Sheets that contain antimony: selection by ionisation energy

Which of 13 sheets that contain antimony has an ionisation energy of 5.770 eV, within 0.080 eV? Candidates are run in turn with rev-vdW-DF2 in VASP. The candidates and their mean nearest-neighbour distances, as obtained in earlier calculations, are listed here.

| candidate | form | mean nearest-neighbour distance (Å) |
|---|---|---|
| GeSnSb4Te8 | 2 layers | 3.02 |
| BiSbTe3 | single layer | 3.07 |
| Sn2BiSb3Te8 | single layer | 3.07 |
| SbAsO4 | single layer | 1.77 |
| SbBrO | single layer | 2.55 |
| BiSb3Te6 | 2 layers | 3.05 |
| Bi3SbTe6 | single layer | 3.07 |
| Bi2Sb2Te5S | 2 layers | 2.99 |
| Sb4Te5Se | single layer | 3.01 |
| Sb2Se3 | 2 layers | 2.69 |
| Sb2S2O | 2 layers | 2.31 |
| BiSbS2I2 | 2 layers | 2.78 |
| Sb2S3 | 3 layers | 2.72 |

Earlier results for sheets that contain antimony show that those with a larger mean nearest-neighbour distance mostly have a lower ionisation energy. This guides the choice of candidates.

Sb4Te5Se is calculated first and gives 5.136 eV.

Too low. Moving to a smaller mean nearest-neighbour distance, Sb2S3 (2.72 Å) is calculated and yields 5.794 eV.

This crystal meets the target, and no further candidates need to be checked.